# Which of the films that contain antimony meets a set ionisation energy

Target: an ionisation energy of 5.43 eV, within 0.07 eV, from a pool of 13 films that contain antimony. Each run covers one candidate, using PBE in the unnamed plane-wave code.

Below, each candidate is listed with its band gap from earlier calculations.

\begin{tabular}{lrrr}
\hline
candidate & crystal structure & film & band gap (eV) \\
\hline
GaSb(110) & zinc blende & 13.2 Å & 0.394 \\
AlIn4Sb3N2(11-20) & R3m & 4.1 Å & 1.079 \\
Ga4SbAsP2(11-20) & R3m & 4.1 Å & 1.574 \\
Al3In2Sb5(11-20) & R3m & 9.0 Å & 0.838 \\
KSbO3(11-20) & R-3 & 11.0 Å & 2.315 \\
Sb4Te3Se3(010) & C2/m & 4.2 Å & 1.520 \\
Al2Ga2SbAs3(11-20) & R3m & 6.2 Å & 0.287 \\
KSbSe2(001) & P2/c & 12.5 Å & 1.159 \\
BaSb2O6(11-20) & P-31m & 5.4 Å & 2.486 \\
In2BSb2P(11-20) & P3m1 & 8.4 Å & 0.314 \\
GaInSbP(11-20) & R3m & 8.6 Å & 0.857 \\
Al3Ga3Sb2As4(010) & Cm & 12.5 Å & 0.653 \\
AlGa2In2Sb5(11-20) & R3m & 6.8 Å & 0.212 \\
\hline
\end{tabular}

Guiding the search is a trend seen earlier in films that contain antimony, whose members with a larger band gap mostly show a higher ionisation energy. The first candidate is AlGa2In2Sb5(11-20), with an ionisation energy of 4.66 eV. Too low. Moving to a larger band gap, we try KSbSe2(001) (1.159 eV) and get 4.83 eV. Below target, so we choose a larger band gap. KSbO3(11-20) (2.315 eV) gives 6.27 eV. A straight line through the last two results puts the target at a band gap of about 1.641 eV. Of the candidates left, Ga4SbAsP2(11-20) comes nearest with 1.574 eV, and it gives 5.29 eV. A band gap between 1.574 eV and 2.315 eV is what the results so far and the search rule ask for. None of the untried candidates has one, so the search closes without a hit. The nearest value was 5.29 eV, for Ga4SbAsP2(11-20).